At which pressure does the lattice parameter a of HfTi2TaSi8 (Pm) reach 7.0638 Å? We allow a tolerance of 0.0050 Å and find the answer with r2SCAN calculations in VASP. Only the following settings are open to us for calculations: 0, 2, 4, 6 and 8 GPa. Any answer must come from one of these.

We begin at 0 GPa. This first run gives 7.1350 Å. The value so far is too high. We know that pressure usually shortens the lattice parameters, so the next setting should lie on the side this points to. We try 2 GPa, which gives 7.1099 Å. If we draw a straight line through the last two results, it meets the target at roughly 5.7 GPa. We take the closest available setting, 6 GPa, and get 7.0642 Å. Because this is within the tolerance, the search is finished after three runs.

The table below lists every run described above, in the order in which it was made.

| pressure (GPa) | a (Å) |
|---|---|
| 0 | 7.1350 |
| 2 | 7.1099 |
| 6 | 7.0642 |